Search over pressure for a chosen minimum direct gap of MgTe (wurtzite)

Calculations with G0W0@PBE in VASP are used to find the pressure at which MgTe (wurtzite) has a minimum direct gap of 3.86 eV, within 0.02 eV. Before these calculations, all structures had been relaxed with PBEsol. Calculations can be performed at 0, 1, 2, 3 and 4 GPa only.

Starting at 0 GPa, the run returns 3.72 eV. Only settings on one side of the first run remain, since that run sat at the end of the range and fell below the target. Running 1 GPa gives 3.86 eV. With this result inside the tolerance, the workflow finishes after two runs.